The aim is to find, among 8 crystals of three elements, one with an effective electron mass of 0.172 mₑ within 0.020 mₑ. Candidates are calculated one by one using HSE06 in VASP. The band gap of each candidate is known from earlier calculations and is listed below.

| candidate | band gap (eV) |
|---|---|
| Zn3PbTe4 (P-43m) | 0.6 |
| HfZnN2 (R-3m) | 2.6 |
| ScAuS2 (R-3m) | 2.2 |
| Ca2HfO4 (I4/mmm) | 5.1 |
| Cs2Sn2O3 (R-3m) | 1.7 |
| BeGeAs2 (I-42d) | 1.3 |
| MgNiO3 (R-3) | 3.1 |
| ScAgS2 (I-42d) | 2.9 |

Earlier results for crystals of three elements show that those with a larger band gap mostly have a larger effective electron mass, and this guides the choice of the next candidate.

The search starts with ScAuS2. Its effective electron mass comes out at 0.558 mₑ. As the value exceeds the target, a crystal with a smaller band gap is chosen next. This is Cs2Sn2O3, at 1.7 eV, and the result is 0.331 mₑ. A linear estimate from the last two results suggests a band gap of roughly 1.3 eV. The nearest remaining candidate is BeGeAs2, at 1.3 eV, which yields 0.308 mₑ. The result lies above the target. We therefore move to a smaller band gap and try Zn3PbTe4 (0.6 eV), which gives 0.164 mₑ. This is the crystal the search was looking for, so it ends here.